We search 10 crystals of space group Fmmm for a density of 9.186 g/cm³, allowing a tolerance of 0.400 g/cm³. Each candidate is treated individually with the unnamed code at the PBE level. The candidates and their known mean atomic mass are listed as follows.

| candidate | mean atomic mass (u) |
|---|---|
| In | 114.82 |
| Ti2W | 93.19 |
| Ta | 180.95 |
| Au | 196.97 |
| Li | 6.94 |
| Os | 190.23 |
| Pd | 106.42 |
| Fe2Co | 56.87 |
| Ta3W2 | 182.11 |
| HfN | 96.25 |

For crystals of space group Fmmm, prior data suggest that the mean atomic mass and the density rise together: a higher mean atomic mass mostly coincides with a higher density. This relation is used to guide the search.

For the first candidate, Au, the calculation yields 17.362 g/cm³. This result is too high, so a crystal with a lower mean atomic mass is chosen next: Pd, with a mean atomic mass of 106.42 u. It gives 11.008 g/cm³. A linear estimate from the two most recent results suggests a mean atomic mass of approximately 80.45 u. The nearest remaining candidate is Ti2W, with 93.19 u, which yields 9.283 g/cm³. With this result, the desired crystal has been found after three runs in total.